The goal is a strain normal to the plane of −0.480 % for ZrTe2 (CdI2 type), within 0.090 %, by adjusting the biaxial strain in the (0001) plane. The runs below were done with PBE+D3(BJ) in GPAW. The set of settings is fixed at -2, -1, +1 and +2 %, and runs outside that set are not possible.

Starting at −1 %, the calculation gives 0.477 %.

So far the result is too high, and because a crystal that is stretched in a plane usually gets thinner across it, the search moves to +1 %. That run gives −0.426 %. This result is close enough to −0.480 %, and the search ends after two runs.